## Finding the pressure that gives InAgSi2O6 (I-42m) a chosen lattice parameter c

For InAgSi2O6 (I-42m) I look for the pressure at which the lattice parameter c comes to 7.2978 Å, within 0.0030 Å, using PBE calculations in VASP. For this question I work with the settings 0, 4, 8 and 12 GPa only, because those are the ones at which a run can be done.

I begin at 0 GPa, which gives 7.3132 Å.

I have a value that is too high. Because pressure usually shortens the lattice parameters, the next setting to try is 8 GPa, and it yields 7.2774 Å.

A straight line through the last two runs reaches the target at about 3.4 GPa. The nearest setting available is 4 GPa, which gives 7.2970 Å.

That is within the tolerance, so I stop here.

Here I summarise all of the runs above, keeping the order in which I made them.

| pressure (GPa) | c (Å) |
|---|---|
| 0 | 7.3132 |
| 8 | 7.2774 |
| 4 | 7.2970 |